# Candidate search by density across crystals of space group P3_121

This memo reports a search among 8 crystals of space group P3_121 for one with a density of 2.258 g/cm³, to within 0.060 g/cm³. Candidates are calculated one after another with SevenNet-l3i5 using SevenNet 0.13.0. Listed below is the mean atomic mass of each candidate, known in advance.

| candidate | mean atomic mass (u) |
|---|---|
| TiO2 | 26.6 |
| BeBr2 | 56.3 |
| GaAsO4 | 34.8 |
| BeCl2 | 26.6 |
| AlSbO4 | 35.5 |
| AlPO4 | 20.3 |
| BeF2 | 15.7 |
| BeH2 | 3.7 |

Among crystals of space group P3_121, a higher mean atomic mass has mostly gone with a higher density in earlier results, and the search uses this as a guide.

The first candidate is AlSbO4, and its density comes out as 3.655 g/cm³. With the result too high, the search moves to BeF2, whose mean atomic mass is 15.7 u, a lower value. It yields 2.255 g/cm³. Result within tolerance: BeF2, with 2.255 g/cm³. Runs made: two runs.